We want to find the strain along [100] under uniaxial stress at which NiPt7Si6Ge2 (Pm) has a density of 12.306 g/cm³, give or take 0.007 g/cm³. To get there we run LDA calculations in VASP. Keep in mind that runs are possible only at -1.6, -0.8, 0, +0.8 and +1.6 %, and at no other setting.

A first run at 0 % gives 12.272 g/cm³. The result is too low. It helps to recall that stretching a crystal usually lowers its density. Following that, we try -0.8 %, which gives 12.306 g/cm³. This is close enough to 12.306 g/cm³, and we can stop after two runs.